Target: a Debye temperature of 160 K, within 20 K. Candidates: 16 crystals of space group Imm2. Method: PET-OMat-S in UPET 0.3.1, one candidate per run. Known values of the mean nearest-neighbour distance, from previous calculations, for all candidates:

| candidate | mean nearest-neighbour distance (Å) |
|---|---|
| Be4CdSe4S | 2.2622 |
| MgCd2Se2S | 2.5585 |
| Al2GaIn2N5 | 1.9641 |
| TaNbMoC3 | 2.1987 |
| LaZnCu | 2.7870 |
| TiTa3NbC5 | 2.2147 |
| AlGa2As2P | 2.4231 |
| GaIn4P5 | 2.5012 |
| In5AsP3N | 2.4896 |
| Al3AsPN | 2.1983 |
| GeSnPb | 2.7575 |
| Nb2GeS | 2.5597 |
| In3AsP2 | 2.5955 |
| Ga2InSb2As | 2.5950 |
| MgHg2S3 | 2.5113 |
| CoNiPt | 2.5663 |

Earlier results for crystals of space group Imm2 show that those with a larger mean nearest-neighbour distance mostly have a lower Debye temperature. This guides the choice of candidates.

For AlGa2As2P, the first candidate, the Debye temperature is 364 K.

The value is too high. The candidate GeSnPb has a larger mean nearest-neighbour distance, 2.7575 Å, and its result is 173 K.

This crystal is the one sought, and the search stops after two runs.